**Ru4SiGe3 (R3): adjusting biaxial strain in the (0001) plane to reach a given density**

Target: a density of 9.489 g/cm³ for Ru4SiGe3 (R3), to within 0.030 g/cm³, by varying the biaxial strain in the (0001) plane. Calculations were done with r2SCAN in VASP. The settings open to us are limited to -2, -1, 0, +1 and +2 %.

At 0 % the result is 9.635 g/cm³.

Because stretching a crystal usually lowers its density, a result that is too high calls for a move towards +1 %. That run gives 9.497 g/cm³. This is close enough to 9.489 g/cm³, and the search ends after two runs.